The task is to find, among 17 crystals of space group P4/mmm, a crystal whose density is 10.3 g/cm³ to within 0.4 g/cm³. Each candidate is calculated separately using Quantum ESPRESSO with PBE.

The following table lists the known mean atomic mass for each candidate.

| candidate | mean atomic mass (u) |
|---|---|
| NaLiSc2S4 | 31.0 |
| LiLa | 72.9 |
| CoMo3 | 86.7 |
| Ti2PN | 35.2 |
| RbLaTi2O6 | 41.6 |
| MgCdO2 | 42.2 |
| ScNbPb2O6 | 64.8 |
| Co2NiAg | 71.1 |
| Rb2TaNbO6 | 54.1 |
| Sr2HfSnO6 | 56.8 |
| ZrTiN2 | 41.8 |
| NbRh | 97.9 |
| Rb2Zr2O5 | 48.2 |
| Sr2HfTiO6 | 49.8 |
| WTeO6 | 50.9 |
| FeNiAu2 | 127.1 |
| ZnPt6Sn | 169.3 |

Earlier results for crystals of space group P4/mmm show that those with a higher mean atomic mass mostly have a higher density, and I used this to guide my choice.

I started with LiLa. Its density comes out as 4.1 g/cm³. Since the result is too low, I moved to FeNiAu2, whose mean atomic mass is higher at 127.1 u. The result is 14.2 g/cm³. From a linear estimate over the last two runs, the mean atomic mass should be about 106.2 u. The closest remaining candidate is NbRh at 97.9 u, which gives 10.2 g/cm³. This crystal is the one that matches the target of 10.3 g/cm³, so the search is complete.